Sought: which of 10 films with (11-20) faces has an ionisation energy of 5.35 eV, within 0.08 eV. The ionisation energy is calculated with r2SCAN in the unnamed plane-wave code, one candidate at a time. Known band gap of the candidates, from previous calculations:

```
candidate,crystal structure,film,band gap (eV)
Li5Ga5Te8S2(11-20),–,"11 Å, S at the surface",1.1
PbTe(11-20),NiAs type,13.5 Å,0.8
Li2NbBiO6(11-20),R-3,5.2 Å,1.7
AlGa2SbAs2(11-20),P3m1,4.1 Å,1.8
CaSnO3(11-20),R-3,8.3 Å,2.7
Ga5As2P3(11-20),R3m,7.9 Å,1.4
Sr2Au2AsP(11-20),P-6m2,8.8 Å,0.7
Al4PN3(11-20),P3m1,6.5 Å,1.9
GaAlAs2(11-20),P3m1,12.0 Å,1.5
In2CS(11-20),R3m,9.6 Å,0.5
```

Previous results for films with (11-20) faces indicate that a larger band gap mostly comes with a higher ionisation energy. Candidates were chosen with this in mind.

The first candidate is In2CS(11-20), with an ionisation energy of 4.81 eV. Below target, so the next candidate has a larger band gap: PbTe(11-20) at 0.8 eV, giving 4.59 eV. Contrary to the rule of thumb, the value for PbTe(11-20) lies further from the target. Evidently more than the band gap matters. The search proceeds. Since the last value falls short of the target, a candidate with a larger band gap is chosen. Ga5As2P3(11-20) (1.4 eV) gives 5.44 eV. The result is too high, so a crystal with a smaller band gap is taken next: Li5Ga5Te8S2(11-20), with 1.1 eV. It gives 5.39 eV. This crystal is the one sought, and the search ends.